Runs with PBEsol in VASP 6.6.1 are to find the biaxial strain in the (0001) plane at which the volume per atom of Zr2Ti2VN5 (R-3m) is 10.07 Å³, within 0.02 Å³. The settings are limited to -1.6, -0.8, 0, +0.8 and +1.6 %.

First run at 0 %: 10.13 Å³. Value too high. Because stretching a crystal usually gives it more volume, the search moves to −1.6 %. Result: 9.94 Å³. The last two points, joined by a straight line, give about −0.51 %. Closest available is −0.8 %, giving 10.03 Å³. Between −0.8 % and 0 % the result crosses the target of 10.07 Å³, but both miss the tolerance, and there is no setting between them. Best result: 10.03 Å³, for −0.8 %. A straight line between the two reaches the target near −0.48 %.